### Looking through crystals that contain tantalum for a set value of volume per atom

The question is which of 11 crystals that contain tantalum has a volume per atom of 20.4 Å³, to within 0.2 Å³. The volume per atom is calculated for one candidate at a time with PBE+D3(BJ) in VASP.

Known values of mean atomic mass for all candidates:

```
candidate         mean atomic mass (u)
TaNbPt2Se7S (Pm)                   104
TaSbBr (P3m1)                      128
Ta2TeSe3 (P3m1)                    121
TaMoSeS3 (P-3m1)                    75
ZrTa2PtSe8 (C2)                    107
TaWSe4 (P-6m2)                     113
TaMo2SeS5 (Cm)                      68
TaGaSe4 (P2/m)                      94
HfTaVTe6 (P3m1)                    131
TaW2MoS8 (P1)                       75
TaSnSeS3 (Pm)                       79
```

Earlier results for crystals that contain tantalum show that those with a higher mean atomic mass mostly have a larger volume per atom, which guides the choice here.

First up is TaSbBr, which gives 22.9 Å³. Since that is too high, TaNbPt2Se7S is run next for its lower mean atomic mass (104 u). It gives 20.4 Å³. This crystal meets the target of 20.4 Å³, so no further candidates need checking.